A target band gap for W3MoS8 (Imm2) and the biaxial strain in the (010) plane that yields it

We vary the biaxial strain in the (010) plane for W3MoS8 (Imm2). The goal is a band gap of 0.961 eV, within 0.020 eV. The calculations use GFN1-xTB in tblite. Only a fixed set of settings is available. These are 0, +0.75, +1.5 and +2.25 %.

The first run is at +0.75 %. It gives 1.263 eV.
The result is above the target. We do not yet know the direction. A second run at +1.5 % gives 1.107 eV.
A linear estimate from the last two runs points to about +2.20 %. We take the nearest setting, +2.25 %. The result is 0.957 eV.
The result agrees with 0.961 eV within the tolerance. The search ends after three runs.